**Crystals of four elements selected by volume per atom**

Which of 12 crystals of four elements has a volume per atom of 21.844 Å³, to within 0.600 Å³? The volume per atom is obtained candidate by candidate from PBEsol calculations in VASP. The table below lists the candidates together with their known mean atomic mass.

```
candidate    structure  mean atomic mass (u)
NaLaMg4P4         P2/m                    38
Sn5Te2Se2S          Cm                   104
ZnHg5Te3Se3         Cm                   141
NiAuPd2Si4          Pm                    73
Mn2Zn4FePt        Pmmm                    78
CdGePbS4           I-4                    74
MgPbTeSe           R3m                   110
YAuSO             P3m1                    83
Cd4HgTe3Se2       Imm2                   119
La4TeSeO4         P2/m                    83
Co4Sb3AsS4          R3                    67
GaCu2AgTe4       I-42m                   102
```

Earlier results for crystals of four elements show that those with a higher mean atomic mass mostly have a larger volume per atom. This trend guides the choice of candidates.

The first candidate is NiAuPd2Si4, with a volume per atom of 14.456 Å³.

A result below the target calls for a crystal with a higher mean atomic mass. The next candidate, Sn5Te2Se2S (104 u), gives 27.533 Å³.

A result above the target calls for a crystal with a lower mean atomic mass. The next candidate, YAuSO (83 u), gives 22.232 Å³.

This crystal is therefore the one sought, and the search ends.